The target is a volume per atom of 10.720 Å³ for GeSiC2 (P-4m2), with a tolerance of 0.040 Å³. The setting varied is the biaxial strain in the (100) plane. Each run uses PBEsol in Quantum ESPRESSO. Calculations are available only at -2, -1, 0, +1 and +2 %.

The first run is at 0 %. It gives 11.082 Å³.

A result that is too high calls for a change of setting. The change is chosen because stretching a crystal usually gives it more volume. -1 % is taken next. It yields 10.899 Å³.

A linear estimate from the last two runs puts the target near -2.0 %. The closest setting that can be used is -2 %. The run there gives 10.723 Å³.

The tolerance is met. The search took three runs in total.